### Exercise: finding a target formation energy among crystals that contain phosphorus

Using Quantum ESPRESSO 7.5 with PBE, we calculate the formation energy of 12 crystals that contain phosphorus, one at a time, looking for a value of -0.21 eV/atom within 0.03 eV/atom. For each candidate the volume per atom is known from earlier work, and the values are shown below.

```
candidate         volume per atom (Å³)
AlGa2As2P (Imm2)                 22.68
LiFe6P4 (P-6m2)                  11.37
Al3Ga2AsP4 (R3m)                 21.38
AlGa5P6 (Cm)                     20.84
GaAlP2 (P3m1)                    20.83
In4AsP3 (Cc)                     27.15
HfCo3P2 (P6/mmm)                 12.33
Cd3AsP (Cmme)                    25.82
Al4AsP3O16 (I-4)                 16.23
Al3InP4 (P-43m)                  22.12
AlInAsP (P3m1)                   24.90
GaBSbP (Pmm2)                    19.42
```

To guide the choice, we rely on earlier results for crystals that contain phosphorus: where the volume per atom is larger, the formation energy is mostly higher as well. Our first candidate, HfCo3P2, gives -0.69 eV/atom. The result is below the target, so we move to a crystal with a larger volume per atom. We choose Al4AsP3O16 (16.23 Å³), which gives -2.45 eV/atom. This result for Al4AsP3O16 goes against the rule of thumb, moving away from the target. The volume per atom is evidently not the only factor, so the search goes on. To bring the value up, we pick a crystal with a larger volume per atom: In4AsP3, at 27.15 Å³. This gives -0.23 eV/atom. That matches the target of -0.21 eV/atom within the tolerance, and the search is complete after three runs.